To find a crystal among 12 crystals that contain arsenic with a density of 4.543 g/cm³, within 0.100 g/cm³, the candidates were calculated one by one with PET-MAD-S 1.6+D3(BJ), using UPET 0.3.1. The table below gives the mean atomic mass of every candidate, which was known beforehand.

```
candidate     structure  mean atomic mass (u)
In3As2P            P3m1                 87.55
Al2Ga3Sb3As2       Imm2                 77.83
Nb4As3P              C2                 78.42
Al2AsP              R3m                 39.96
Al2In2As3P           Cm                 67.42
GaAlAs2          Pmc2_1                 61.64
ZnSnAsP              Cc                 72.50
AsI3                R-3                113.91
Ga3As2P            P3m1                 65.00
LiAsH6              R-3                 10.99
Al6SbAsP4            Pm                 40.21
Al3AsP2              Cm                 36.30
```

The choice was guided by earlier results for crystals that contain arsenic, in which a higher mean atomic mass mostly went with a higher density. The calculation for ZnSnAsP, the first candidate, gave 5.117 g/cm³. Since the result was too high, the next candidate was chosen with a lower mean atomic mass. This was GaAlAs2 (61.64 u), which gave 4.538 g/cm³. With 4.538 g/cm³, GaAlAs2 met the target, and the search ended after two runs.